Task: find the pressure at which the lattice parameter a of ZrP (rock salt) reaches 5.2503 Å, within 0.0040 Å. Each run calculates the lattice parameter a with optB88-vdW in CP2K 2026.2. The available settings are 0, 2.5, 5 and 7.5 GPa. Runs at other settings are not possible.

The search starts at 2.5 GPa with a result of 5.2797 Å.

So far the value is too high. Given that pressure usually shortens the lattice parameters, 5 GPa is run next and produces 5.2506 Å. The tolerance is met, which completes the search after two runs.